Target: a longitudinal speed of sound of 6.635 km/s (within 0.200 km/s) among 12 crystals of space group Pm-3m. Candidates are calculated one at a time with PBE using VASP. The candidates and their mean atomic masses, known in advance:

| candidate | mean atomic mass (u) |
|---|---|
| GaFe3C | 49.85 |
| Cd4SeS3 | 78.10 |
| Ba3PbSe4 | 116.88 |
| ZrHf3N4 | 85.34 |
| Co3PbC | 79.20 |
| ZrIn3N4 | 61.46 |
| Sc3InN | 52.74 |
| Ti3NbN4 | 36.57 |
| NbO | 54.45 |
| Ba3CdO4 | 73.55 |
| Sc3AlN4 | 27.23 |
| K8Se3S | 48.48 |

In earlier results for crystals of space group Pm-3m, those whose mean atomic mass is higher mostly have a lower longitudinal speed of sound. The selection follows this rule, restricted to crystals of space group Pm-3m.

First candidate: ZrHf3N4, giving 6.270 km/s. This is too low, so a crystal with a lower mean atomic mass is next: Cd4SeS3, with 78.10 u. It gives 4.327 km/s. With Cd4SeS3, the result moved the wrong way despite its mean atomic mass. Other factors play a part, and the search goes on. The next candidate, Sc3InN, has a lower mean atomic mass of 52.74 u and gives 6.634 km/s. With this result the crystal meets the target of 6.635 km/s, after three runs in all.